At which pressure does the Young's modulus of LiGa2Ir (Heusler) reach 106 GPa, within 1 GPa? I answer this with PET-OMAD-S calculations in UPET 0.3.1. Only the following settings can be used for a run: 0, 3, 6, 9 and 12 GPa.

The first run, at 0 GPa, gives 93 GPa.
Run one was made at the extreme setting and fell short of the target. With the remaining settings all on one side, 3 GPa came next. Its result was 98 GPa.
A linear estimate from the last two runs puts the target near 7.8 GPa, so I run at 9 GPa, the closest setting available. It gives 106 GPa.
That is within the tolerance, so the search stops here.